Which of 8 crystals that contain lead has a volume per atom of 15.02 Å³, within 0.70 Å³? To find out, the volume per atom was calculated for one candidate after another with PBEsol in VASP 6.6.1. The following table lists the known mean atomic mass of each candidate.

```
candidate,structure,mean atomic mass (u)
NaPbAs,P4_2/mmc,101.70
ZrTiPb2O6,R3m,64.95
CdFePb2O4,Pmmm,80.83
Cd2GePbAs4,I-4,100.54
ZnPbSe2,P-4m2,107.63
TiRu2PbO6,R3,55.32
Si4PbC5,Cm,37.96
Si4PbC5,P3m1,37.96
```

In earlier results for crystals that contain lead, the mean atomic mass and the volume per atom mostly rise together, with a higher mean atomic mass going with a larger volume per atom, and this guided the choice.

The search started with Si4PbC5 (P3m1), giving a volume per atom of 11.71 Å³. The value is below the target, so the next candidate has a higher mean atomic mass. This is TiRu2PbO6 (55.32 u), which gives 11.48 Å³. The result for TiRu2PbO6 moved away from the target, against the rule of thumb, so the mean atomic mass is clearly not all that matters. The search continues below. Since the result is too low, I moved to ZrTiPb2O6, whose mean atomic mass is higher at 64.95 u, and this gives 13.32 Å³. Based on a straight line through the last two results, the mean atomic mass needed is about 73.85 u. The closest remaining candidate is CdFePb2O4 (80.83 u), giving 14.90 Å³. The result is within the tolerance of the target, which means this is the crystal being looked for. The search took four runs.